Li2MnFeO4 (P2): finding the biaxial strain in the (001) plane that gives the wanted volume per atom

The task is to find the biaxial strain in the (001) plane that brings the volume per atom of Li2MnFeO4 (P2) to 9.42 Å³, within 0.01 Å³. Calculations with PET-OMat-S in UPET answer it. At present the workflow accepts just the settings -1.5, -1, -0.5 and 0 %.

Our first run uses 0 % and returns 9.46 Å³. The result so far is too high. Since stretching a crystal usually gives it more volume, the search moves to −1 %, which gives 9.37 Å³. A linear estimate from the last two runs puts the target near −0.44 %. We run the nearest available setting, −0.5 %, and get 9.42 Å³. This lies within the tolerance, and the search closes after three runs.